I need the biaxial strain in the (001) plane at which Sr3Mo2O7 (I4/mmm) has a strain normal to the plane of 0.712 %, with a tolerance of 0.200 %. To find it I ran PBE calculations in VASP 6.6.1 at several settings. For this check, calculations are possible at -2, -1, +1 and +2 % only, and I cannot add intermediate settings.

Starting point: +2 %, with a result of -1.381 %. The value so far is too low. Since a crystal that is stretched in a plane usually gets thinner across it, I moved to -1 %, which gave 0.776 %.

That is within tolerance, so I stopped there. By interpolation, the setting for exactly 0.712 % is close to -0.91 %.